**Search over biaxial strain in the (100) plane for a target in-plane stress in CuSbS2 (Pnma)**

Task: find the biaxial strain in the (100) plane at which the in-plane stress of CuSbS2 (Pnma) reaches 2.76 GPa, within 0.30 GPa. Calculations use PBEsol in the unnamed plane-wave code. The available settings are limited to -2.4, -1.2, +1.2 and +2.4 %, and no runs are possible in between.

Starting at −2.4 %, the result is −3.58 GPa. The result so far is too low, and more stretching needs more tensile stress. On that basis the search continues with +1.2 %, which returns 1.53 GPa. A straight line through the last two runs reaches the target at about +2.1 %. The nearest available setting, +2.4 %, gives 2.85 GPa. This agrees with the target within tolerance, which ends the search.